For SnC (zinc blende), the thickness of a hydrogen-capped film with (110) faces giving an ionisation energy of 4.72 eV within 0.02 eV is located by calculations with PBE in GPAW. Runs can be performed at 3.6, 5.4, 7.2 and 9 Å, and at no other setting.

Starting at 7.2 Å, the calculation returns 4.61 eV.

Too low so far. The direction cannot be inferred from a single run, so the next run is at 5.4 Å, with a result of 4.72 eV. This is within the tolerance, and the search was stopped after two runs.